### Which of the crystals with the Heusler structure reaches a target lattice parameter a

Among 10 crystals with the Heusler structure, we look for a lattice parameter a of 5.819 Å within 0.040 Å, computing each candidate with SevenNet-l3i5 in SevenNet 0.13.0.

For each candidate we already know the mean atomic mass, given below:

```
candidate	mean atomic mass (u)
LiLu2Pt	138
AlCuPd2	76
TaAlFe2	80
LiMg2Ag	41
MnInPd2	96
CoCu2Ru	72
Ni2ReSn	106
Co2MoSi	60
AlRu2Mo	81
LuYCu2	98
```

Among crystals with the Heusler structure, a higher mean atomic mass mostly goes with a larger lattice parameter a, according to earlier results. We use this to pick the next candidate. Candidate one is TaAlFe2, which yields 5.906 Å. Too high. Next comes AlCuPd2, with a lower mean atomic mass of 76 u. We obtain 6.075 Å. For AlCuPd2 the value moves the wrong way. The mean atomic mass guides the search only in part, and we continue. Since the result is too high, we go to a lower mean atomic mass: Co2MoSi, at 60 u, gives 5.812 Å. With its value inside the tolerance around the target of 5.819 Å, this crystal completes the search after three runs.